Which biaxial strain in the (0001) plane puts the volume per atom of AlGa2In3As3P3 (P31m) at 23.746 Å³, within 0.040 Å³? Calculations with PET-OMAD-S in UPET 0.3.1 settle it. Runs are only available at -1, -0.5, 0, +0.5 and +1 %.

The first run, at +1 %, gives 24.431 Å³.

The value is too high, and since stretching a crystal usually gives it more volume, the next run uses 0 %. It gives 24.057 Å³.

A linear estimate from the last two runs points to about -0.83 %, so I ran the nearest setting, -1 %: 23.727 Å³.

This is within the tolerance, and the search is done.